To find the pressure at which TiWS4 (Imma) has a density of 6.355 g/cm³ (within 0.060 g/cm³), I ran a series of PET-MAD-S 1.6 calculations in UPET. Please keep in mind that only 0, 5, 10, 15 and 20 GPa can be computed. Intermediate settings are not accessible.

At 10 GPa, the calculation gives 6.085 g/cm³. At this point the result is too low. It is known that pressure raises the density, so the search moves to 20 GPa. This gives 6.529 g/cm³.

A straight line through the last two runs reaches the target at about 16.1 GPa. The nearest available setting is 15 GPa, which gave 6.324 g/cm³. The result is within the tolerance, which ends the search after three runs.